### Picking a crystal by density of states near the Fermi level from crystals with the rock-salt structure

I go through 10 crystals with the rock-salt structure one by one, calculating the density of states near the Fermi level with LAK in VASP, until one is within 0.06 states/eV per atom of 0.47 states/eV per atom. The geometries come from an earlier relaxation with PBE.

The mean atomic mass of each candidate, known before the search:

```
candidate  mean atomic mass (u)
FeSi                       42.0
TbTe                      143.3
HfN                        96.2
CdAs                       93.7
NbN                        53.5
NiSi                       43.4
DyBi                      185.7
NiSb                       90.2
TbS                        95.5
SiC                        20.0
```

In earlier results for crystals with the rock-salt structure, mean atomic masses and densities of states near the Fermi level mostly rise together, a higher mean atomic mass with a higher density of states near the Fermi level. That guides which candidate I try.

Run 1 is NiSb, giving 0.63 states/eV per atom.

Above target, so I go to NbN, with a lower mean atomic mass of 53.5 u, and get 0.47 states/eV per atom.

That is the one. I stop here.